The mean nearest-neighbour distance of 11 crystals that contain lutetium is calculated one by one with PBE (unnamed code) until one reaches 1.9693 Å within 0.0400 Å.

Candidates with their known mean atomic mass:

\begin{tabular}{lrr}
\hline
candidate & structure & mean atomic mass (u) \\
\hline
LuAuSn & half-Heusler & 163.55 \\
LuHS & P4/nmm & 69.35 \\
Lu2YN3 & Immm & 80.14 \\
Lu2Ga8Pd & P4/mmm & 92.19 \\
LuTaO4 & P2/c & 69.99 \\
LuScAlGaO6 & R3 & 41.26 \\
LuHg & CsCl type & 187.78 \\
Lu2Ga8Fe & P4/mmm & 87.60 \\
BaLiLuTeO6 & F-43m & 54.28 \\
La2LuYO6 & Pm & 63.77 \\
CsLuAg8Sb4 & C2/m & 118.42 \\
\hline
\end{tabular}

Earlier results for crystals that contain lutetium show that a higher mean atomic mass mostly goes with a larger mean nearest-neighbour distance. This guides the choice of candidates here. First candidate: LuHg. Mean nearest-neighbour distance: 3.1647 Å. Above target. The next candidate, BaLiLuTeO6, has a lower mean atomic mass of 54.28 u and returns 2.1186 Å. Above target, so lower mean atomic mass next: LuScAlGaO6, mean atomic mass 41.26 u, gives 1.9670 Å. That meets the target of 1.9693 Å, so this crystal is the one looked for. Stopped after three runs.